r2SCAN calculations in the unnamed code, one candidate at a time, seek a volume per atom of 33.66 Å³ (within 0.70 Å³) among 14 crystals of 5 elements.

The mean atomic mass of each candidate is already known:

| candidate | mean atomic mass (u) |
|---|---|
| Al2GaCd3Bi3Te3 (Cm) | 123 |
| BaSrTiNbO6 (Pmmm) | 46 |
| Zn2CdSn3Se3S3 (P31m) | 78 |
| LiTaNbAgO6 (R3) | 48 |
| SrCaTi4Pb2O12 (I4/mmm) | 46 |
| BaLiAgGeSe4 (I-4) | 80 |
| Zn2Hg2TeSe2S (P3m1) | 106 |
| Al3InSbAs2P (Amm2) | 62 |
| SiGeSnPbO8 (Imm2) | 46 |
| BaSr2Zr2SnO9 (Cmmm) | 51 |
| NaSc2AgTe3Se (P4/mmm) | 85 |
| Al2GaInCu4O8 (C2/m) | 39 |
| LaNbAlPbO6 (F-43m) | 56 |
| Mn2FeCo2Ni2Cu (P4mm) | 58 |

The choice is guided by earlier results for crystals of 5 elements: where the mean atomic mass is higher, the volume per atom is mostly larger as well.

The search starts with NaSc2AgTe3Se, whose volume per atom comes out as 25.39 Å³. The result is too low, so Zn2Hg2TeSe2S follows, with a higher mean atomic mass of 106 u. It yields 26.52 Å³. Too low. Next is Al2GaCd3Bi3Te3, whose mean atomic mass is higher at 123 u, giving 33.59 Å³. With the result inside the tolerance of the target, this crystal is the one sought. The search took three runs.